Among 10 crystals of two elements, we want the one whose mean nearest-neighbour distance lies within 0.0200 Å of 2.7830 Å. We calculate the mean nearest-neighbour distance for one candidate at a time with PBE, using VASP.

The candidates and their known mean atomic mass are listed below.

```
candidate,mean atomic mass (u)
CdS (zinc blende),72.23
Ga3Ag2 (P-3m1),84.98
NbH2 (fluorite),31.64
VS (R-3m),41.50
CoTc (P4/mmm),77.97
Y2O3 (P6/mmm),45.16
Al2Pd (antifluorite),53.46
SrPd5 (P6/mmm),103.29
CoRh (CsCl type),80.92
In2O3 (R-3c),55.53
```

Among crystals of two elements, a higher mean atomic mass has mostly gone with a larger mean nearest-neighbour distance in earlier results, and this guides which candidate to try next.

1. The calculation for CoRh, our first candidate, returns 2.5703 Å.
2. That is below the target, so the next candidate should have a higher mean atomic mass: SrPd5, whose mean atomic mass is 103.29 u. It gives 2.7915 Å.

That meets the requirement, and this crystal is the one the search was after. The search took two runs.